At what biaxial strain in the (100) plane does the mean nearest-neighbour distance of SrCaFe2O6 (P4/mmm) reach 2.055 Å, within 0.002 Å? We answer this with SevenNet-l3i5 calculations in SevenNet. Runs are limited to -3, -1.5, 0, +1.5 and +3 %, and no intermediate settings are available.

We begin at 0 %, which gives 2.090 Å.

So far the value is too high. It is known that stretching a crystal usually moves its atoms apart. The search therefore moves to -3 %, which gives 2.055 Å.

The result is within the tolerance of the target value, so no further runs are needed.